We are given 14 films with (11-20) faces. We look for one whose ionisation energy equals 6.271 eV to within 0.060 eV. Each candidate is calculated separately with PBEsol in Quantum ESPRESSO. The table lists the band gap of each candidate. These values come from earlier calculations.

| candidate | crystal structure | film | band gap (eV) |
|---|---|---|---|
| AlIn2As3(11-20) | P3m1 | 6.3 Å | 0.38 |
| AlInO3(11-20) | R3m | 4.9 Å | 1.23 |
| Si2Ge(11-20) | P-3m1 | 7.8 Å, H-capped | 1.11 |
| Li2Ga2SeS3(11-20) | – | 8 Å, Se at the surface | 1.94 |
| CdSnTeSe(11-20) | R3m | 4.3 Å | 1.40 |
| AlInCO(11-20) | P3m1 | 3.4 Å | 0.47 |
| AlBSbAs(11-20) | P3m1 | 7.5 Å | 0.23 |
| AlGaInP3(11-20) | P3m1 | 5.9 Å | 0.51 |
| CdO(11-20) | wurtzite | 7.2 Å | 0.70 |
| Li2In2SeS3(11-20) | – | 8 Å, Se at the surface | 2.29 |
| GaIn3P4(11-20) | R3m | 10.2 Å | 0.99 |
| Si(11-20) | R-3 | 11.7 Å, H-capped | 0.48 |
| ScGaIn2N4(11-20) | – | 7 Å, Ga at the surface | 1.38 |
| ScZn2Te3H(11-20) | P-6m2 | 7.8 Å | 0.67 |

We can use a trend found in earlier results for films with (11-20) faces. In these crystals, the ionisation energy is mostly higher where the band gap is larger. That guides our choice.

We start with ScZn2Te3H(11-20). The calculation gives 5.238 eV. We are below the target. We therefore move to a larger band gap. The candidate Li2Ga2SeS3(11-20) has 1.94 eV and gives 6.005 eV. That value is too low. A larger band gap should help, so we try Li2In2SeS3(11-20) (2.29 eV). The result is 6.244 eV. This lies within the tolerance. The search therefore stops at this crystal.